Using DD-r2SCANH in the unnamed code, we search for the strain along [0001] under uniaxial stress that brings the minimum direct gap of ZnSnO3 (R3c) to 4.13 eV, accepting any result within 0.01 eV. We did not relax the structures with the same method. They had been relaxed with r2SCAN before these calculations. The available settings are 0, +0.75, +1.5 and +2.25 %, and any answer must come from this list.

The search begins at +1.5 %, with a result of 4.04 eV. The value is below the target. With only one point we cannot yet see the direction, so the next run was at +2.25 %, giving 3.99 eV. Drawing a straight line through the last two results puts the target at roughly +0.15 %. The next run was therefore at 0 %, the nearest available setting, and gives 4.13 eV. That meets the target of 4.13 eV within the tolerance, which ends the search after three runs.